At which biaxial strain in the (010) plane does the mean nearest-neighbour distance of Ti2VMoN4 (Cm) come to 2.0752 Å, within 0.0007 Å? The search answers this with PET-MAD-S 1.6 calculations in UPET. Calculations are available only at 0, +1.2, +2.4 and +3.6 %.

At 0 %, the first run gives 2.0614 Å. A result that is too low calls for a change of setting. The change is chosen because stretching a crystal usually moves its atoms apart. +1.2 % is taken next. It yields 2.0681 Å. By a straight line through the last two results, the target lies at about +2.5 %. Of the available settings, +2.4 % is nearest. It yields 2.0724 Å. A linear estimate from the last two runs puts the target near +3.2 %. The closest setting that can be used is +3.6 %. The run there gives 2.0752 Å. This is within the tolerance. The search ends here.